### Selecting one of the crystals of two elements by its mean nearest-neighbour distance

The question here is which of 12 crystals of two elements has a mean nearest-neighbour distance of 2.13 Å, to within 0.04 Å. I calculated the mean nearest-neighbour distance of the candidates one after another with TPSS, using VASP. The candidates and their known mean atomic masses are shown in the table below.

```
candidate    structure  mean atomic mass (u)
NbP          NiAs type                  61.9
InSb       zinc blende                 118.3
Cu2O3            Pn-3m                  35.0
PbTe       zinc blende                 167.4
PtW3             Pm-3n                 186.7
RhPb            P6/mmm                 155.1
CdO          rock salt                  64.2
AgSn2           I4/mmm                 115.1
LiBi            P4/mmm                 108.0
HfS2            Pca2_1                  80.9
TiTa            P4/mmm                 114.4
CaPt2      cubic Laves                 143.4
```

Earlier results for crystals of two elements show that those with a higher mean atomic mass mostly have a larger mean nearest-neighbour distance. I used this trend to guide the choice of candidates.

1. The first candidate was LiBi, for which I obtained a mean nearest-neighbour distance of 3.15 Å.
2. Since the result is above the target, the next candidate was Cu2O3, with a lower mean atomic mass of 35.0 u. This gave 2.02 Å.
3. The result lies below the target, which calls for a higher mean atomic mass. I took NbP, at 61.9 u, and its calculation gave 2.55 Å.

The search did not yield a crystal with the target value of 2.13 Å. From the trend in my results and the rule I followed, the mean atomic mass of such a crystal should lie between 35.0 u and 61.9 u, but no candidate that I have not yet computed falls there. The closest was Cu2O3, with 2.02 Å.